The question is at which biaxial strain in the (100) plane the effective electron mass of AuSi2N3 (Cmc2_1) equals 1.475 mₑ, to within 0.020 mₑ. It is answered by PBEsol calculations carried out in GPAW 26.7.0. Runs are available only at the following settings: -1.2, 0, +1.2 and +2.4 %.

The initial calculation at 0 % yields 1.267 mₑ. Result too low. To establish the direction, the next run is at +1.2 %: 1.154 mₑ. A straight line through the last two runs reaches the target at about −2.2 %. The nearest available setting is −1.2 %, which gives 1.468 mₑ. This is within the tolerance, and the search ends.